For BN (single layer), the question was at which share of B replaced by Al its electron affinity would equal 1.6 eV, within 0.1 eV. It was answered with revPBE+D3(BJ) calculations run in VASP 6.6.1. Runs were possible only at 0, 33.3, 66.7 and 100 %.

The search began at 0 %, which gave 1.1 eV.

Starting from an extreme setting gave a value that was too low. With every remaining setting on one side, 33.3 % was tried next, and the result was 1.5 eV. That value was close enough to 1.6 eV, and the search stopped there, having taken two runs.